Finding the strain along [111] under uniaxial stress at which Ge (diamond) reaches a set volume per atom

Goal: a volume per atom of 22.542 Å³ for Ge (diamond), within 0.040 Å³, by adjusting the strain along [111] under uniaxial stress. All runs use PBEsol in ABINIT 10.8.3. The available settings are -2.4, -1.2, 0, +1.2 and +2.4 %. I cannot run the calculation at any other value.

The first run, at 0 %, gives 22.861 Å³.

So far the result has been too high. Stretching a crystal usually gives it more volume, which is why I chose −1.2 % for the next run. The result was 22.687 Å³.

Drawing a straight line through the last two points, I expect the target at about −2.2 %. The run at −2.4 %, the nearest setting, gives 22.527 Å³.

With that, the target is met and no further runs are needed.